Calculations with LDA in SIESTA 5.4.2 are used to answer one question: at which biaxial strain in the (0001) plane does PtSe2 (CdI2 type) reach a volume per atom of 19.73 Å³, within 0.01 Å³? Only a fixed set of settings can be run: -2.25, -1.5, -0.75 and 0 %.

We start at 0 %. The result is 19.80 Å³.

Here the result is too high. Since stretching a crystal usually gives it more volume, we can tell where to look rather than guess. The next run uses -1.5 %, and it yields 19.67 Å³.

Following the straight line through the last two runs leads to about -0.81 %. So the next run is at -0.75 %, which yields 19.73 Å³.

The result lies within the tolerance, so no further runs are needed.